# Choice of the strain along [0001] under uniaxial stress for a prescribed mean nearest-neighbour distance of KSrCO3F (P-6m2)

At which strain along [0001] under uniaxial stress does KSrCO3F (P-6m2) attain a mean nearest-neighbour distance of 1.8523 Å (tolerance 0.0020 Å)? This is addressed with PBEsol calculations performed in the unnamed code. Calculations are available only at the following settings: 0, +1.5, +3 and +4.5 %.

Starting at 0 %, the calculation returns 1.8242 Å.

The result so far is too low. Given that stretching a crystal usually moves its atoms apart, +3 % is chosen next and yields 1.8513 Å.

As this is within tolerance of the target value, no further runs are needed.